### Finding the pressure that gives VGeSnC (R3m) a chosen mean nearest-neighbour distance

We look for the pressure that brings the mean nearest-neighbour distance of VGeSnC (R3m) to 2.1774 Å within 0.0020 Å, using rev-vdW-DF2 in VASP 6.6.1. Runs are possible at 0, 2, 4 and 8 GPa, and at no other setting.

A first run at 0 GPa returns 2.1896 Å.

The current result is too high. We use the fact that pressure usually brings the atoms closer together and choose 4 GPa as the next setting. This run gives 2.1636 Å.

A linear estimate puts the target at about 1.9 GPa. The closest available setting is 2 GPa, which yields 2.1762 Å.

That is close enough to the target 2.1774 Å, and the search ends. It takes three runs in total.